At which biaxial strain in the (001) plane does the volume per atom of ZrHfO4 (P-4m2) reach 11.07 Å³, within 0.02 Å³? We answer this with PET-MAD-S 1.6 calculations in UPET 0.3.1. Keep in mind that runs exist for -2.25, -1.5, -0.75 and 0 % only.

At -1.5 %, the first calculation gives 10.95 Å³. We move to 0 %, since the value so far is too low and stretching a crystal usually gives it more volume. This run gives 11.21 Å³. The linear estimate from the last two runs is about -0.81 %. Of the available settings, -0.75 % is nearest. It gives 11.07 Å³. This lies within the tolerance of the target, so no further runs are needed.